# Looking for the pressure that gives VPbN2 (R-3m) the wanted mean nearest-neighbour distance

Goal for VPbN2 (R-3m): find the pressure at which its mean nearest-neighbour distance reaches 2.191 Å, within 0.002 Å. We calculate this with PBEsol in GPAW. The available settings are limited to 0, 4, 8 and 12 GPa, and the answer must be sought among these.

At 0 GPa the first run comes out at 2.208 Å. With the value too high and knowing that pressure usually brings the atoms closer together, we step over to 4 GPa. That run gives 2.191 Å. That is within the tolerance, so the search stops here after two runs.